# Value of share of W replaced by Mo giving a required ionisation energy for W2SeS3 (single layer)

At which share of W replaced by Mo does the ionisation energy of W2SeS3 (single layer) reach 5.758 eV, within 0.008 eV? Calculations with HSE06@PBE in GPAW 26.7.0 answer this. The structures used here were relaxed with LDA in advance. The available settings are limited to 0, 25, 50, 75 and 100 %.

Starting at 75 % gives 5.841 eV.

Too high. With one run the direction is unknown, so a second run is made at 25 %: 5.762 eV. This is within the tolerance. The search is complete after two runs.